Which strain along [110] under uniaxial stress brings the volume per atom of Li3Sb (Fm-3m) to 16.918 Å³, within 0.020 Å³? The answer is sought with PBEsol in Quantum ESPRESSO 7.5. Calculations are available only at the following settings: -1.6, -0.8, 0, +0.8 and +1.6 %.

A first calculation at 0 % yields 17.094 Å³. So far the result is too high. It is known that stretching a crystal usually gives it more volume. The search therefore continues with −0.8 % and obtains 17.010 Å³. Drawing a straight line through the last two results puts the target near −1.68 %. At the nearest setting, −1.6 %, the result is 16.928 Å³. This lies within the tolerance of the target, so the search ends after three runs.